At what pressure would the density of FeNi (P4/mmm) reach 8.497 g/cm³, within 0.010 g/cm³? Calculations with MACE-MPA-0 in MACE were used to find out. Only a fixed set of settings was available for the simulations: 0, 1.5, 3 and 6 GPa.

The initial run was made at 0 GPa and gave 8.353 g/cm³. With the current value too low, the search drew on a basic fact: pressure raises the density. Following it, the next run was made at 1.5 GPa and gave 8.423 g/cm³. A straight line through the last two runs reached the target at about 3.1 GPa. The nearest available setting was 3 GPa, which gave 8.491 g/cm³. At 3 GPa, with 8.491 g/cm³, the target of 8.497 g/cm³ was met. The search took three runs.